## Dependence of the mean nearest-neighbour distance of NbSn2S6 (P-3m1) on pressure

Calculations with r2SCAN+rVV10 in the unnamed plane-wave code are used to find the pressure at which NbSn2S6 (P-3m1) attains a mean nearest-neighbour distance of 2.517 Å, to within 0.001 Å. Calculations are available only at the settings 0, 2, 4 and 6 GPa.

The search begins at 0 GPa, where the result is 2.537 Å. Physical reasoning fixes the next step. The present value is too high, and pressure usually brings the atoms closer together, so the search continues with 2 GPa, giving 2.527 Å.

By a linear estimate through the last two points, the target lies at about 4.0 GPa. The next run therefore uses 4 GPa and gives 2.517 Å. The target of 2.517 Å is thereby met within the tolerance, and the search ends after three runs.